**Finding the biaxial strain in the (001) plane at which Ba2NbFeO6 (P4/mmm) reaches a given volume per atom**

At which biaxial strain in the (001) plane does the volume per atom of Ba2NbFeO6 (P4/mmm) reach 13.65 Å³, within 0.04 Å³? PBE calculations in VASP answer this. Calculations are available only at the following settings: -3, -1.5, 0, +1.5 and +3 %.

The first run, at 0 %, gives 13.83 Å³. Because stretching a crystal usually gives it more volume and the value so far is too high, -3 % is the setting to try next. It gives 13.49 Å³. By a linear estimate, the target lies at about -1.6 %. The next run uses the nearest available setting, -1.5 %, and gives 13.66 Å³. The value falls inside the tolerance around the target, 13.65 Å³, and the search ends.